Question: at which strain along [010] under uniaxial stress does the volume per atom of GaIn3Te3Se (Cm) reach 27.003 Å³, within 0.010 Å³? Answered by calculations with PBEsol in VASP. Only the following settings are open for runs: -1.5, -0.75, 0, +0.75 and +1.5 %.

First run at 0 %: 26.955 Å³. Current value: too low. Since stretching a crystal usually gives it more volume, the next setting is +1.5 %. Result: 27.046 Å³.

A linear estimate gives about +0.79 %. Run at +0.75 %, nearest possible: 27.002 Å³. The target was 27.003 Å³, and this result is within tolerance. Done.

Runs, in chronological order:

| strain (%) | volume per atom (Å³) |
|---|---|
| 0 | 26.955 |
| 1.5 | 27.046 |
| 0.75 | 27.002 |